**Finding a suitable volume per atom among crystals that contain zirconium**

We have 12 crystals that contain zirconium and want one with a volume per atom of 10.4 Å³, within 0.2 Å³. The volume per atom is calculated for one candidate at a time, with PBE using SIESTA 5.4.2. The following table lists the candidates together with their mean atomic mass, which is already known.

| candidate | structure | mean atomic mass (u) |
|---|---|---|
| Ba2ZrSnO6 | Fm-3m | 58.06 |
| ZrN | NiAs type | 52.62 |
| ZrTi2MoSi4 | Pmmm | 49.41 |
| Zr2TiMoSi4 | Pm | 54.83 |
| ZrWC2 | R-3m | 74.77 |
| Zr2MoN3 | I4/mmm | 53.40 |
| K2ZrWO6 | P4/mmm | 44.93 |
| ZrTi3N4 | Cmmm | 36.36 |
| BaZr2PbO6 | Amm2 | 62.30 |
| Zr2Ti2VN5 | R-3m | 39.92 |
| ZrNbC2 | R-3m | 52.04 |
| ZrCu2Hg | Heusler | 104.73 |

For crystals that contain zirconium, a higher mean atomic mass has mostly gone together with a larger volume per atom in earlier results. We use this to decide which candidate to try.

First we calculate K2ZrWO6 and obtain 13.6 Å³.

This is above the target. A lower mean atomic mass should help. ZrTi3N4 has a mean atomic mass of 36.36 u, and its result is 10.3 Å³.

This matches the target within the tolerance, so this crystal is the one we were looking for.